# Finding a target minimum direct gap among crystals of space group P3m1 that contain oxygen

The task is to find a crystal with a minimum direct gap of 2.89 eV, within 0.10 eV. There are 13 crystals of space group P3m1 that contain oxygen to choose from. We calculate them one by one with PBEsol in SIESTA. Before these calculations, all structures had been relaxed with PBE. The table gives the known mean atomic mass of each candidate.

```
candidate    mean atomic mass (u)
LiGaInCuO4                  39.88
MgZnCd2O4                   47.31
LaAlO3                      42.78
CaZnCd2O4                   49.28
SrLiLaTi3O9                 34.74
ZrHfSiO6                    43.75
MgZn4GeO6                   37.87
SrLiLaHf3O9                 60.86
LaYO3                       55.16
SrLiLaZr3O9                 43.41
ZrHfGeO6                    48.70
ZrHfSnO6                    53.82
LaLuO3                      72.38
```

Among crystals of space group P3m1 that contain oxygen, a higher mean atomic mass mostly goes with a larger minimum direct gap. Earlier results show this. It guides our choice.

We begin with LaLuO3 and obtain 4.27 eV. The value is above the target. Next comes SrLiLaHf3O9, whose mean atomic mass is lower at 60.86 u. The result is 3.48 eV. Linear estimate puts the mean atomic mass at about 52.26 u, so ZrHfSnO6 (53.82 u) is next. It gives 2.91 eV. This crystal meets the target of 2.89 eV. The search ends after three runs.